The task is to find the strain along [110] under uniaxial stress at which Zr3SiO8 (P-43m) has a volume per atom of 10.529 Å³, within 0.007 Å³, using PBEsol in VASP 6.6.1. Calculations are available only at the following settings: 0, +1.2, +2.4 and +3.6 %.

The first run, at +2.4 %, gives 10.580 Å³.

Because stretching a crystal usually gives it more volume and the value so far is too high, +1.2 % is the setting to try next. It gives 10.533 Å³.

With this value inside the tolerance, the search is complete after two runs.